Longitudinal speed of sound of HgTe (zinc blende) as a function of share of Hg replaced by Cd

The question is: what share of Hg replaced by Cd brings the longitudinal speed of sound of HgTe (zinc blende) to 3.039 km/s, to within 0.030 km/s? The calculations use Stillinger-Weber in LAMMPS. Only the following settings can be used in a run: 0, 25, 50, 75 and 100 %.

The first run, at 75 %, gives 3.235 km/s.
This is too high. One run does not show which direction to go, so a second run is made at 25 %. It gives 2.901 km/s.
The linear estimate from the last two runs is about 46 %. At 50 %, the nearest available setting, the result is 3.059 km/s.
This is within the tolerance, so the search ends.